Here it is shown how the share of O replaced by S can be found at which the lattice parameter c of LiGaO2 (Pna2_1) equals 6.20 Å to within 0.06 Å. Each run is a calculation with PBEsol in VASP 6.6.1. Runs are restricted to a fixed set of settings, namely 0, 25, 75 and 100 %.

The search is started at 0 %, where 5.02 Å is obtained.

A value that is too low was found at the first setting, which lies at the edge of the available range. All remaining candidates are on one side of it. 75 % is therefore chosen, and the result is 5.82 Å.

The direction of the last step was correct, but a larger change is needed. The calculation is therefore repeated at 100 %, and 6.21 Å is found.

The target is reached at 100 % with 6.21 Å, and no further runs are needed.

By interpolation between the runs, a value of exactly 6.20 Å is expected at about 99.4 %.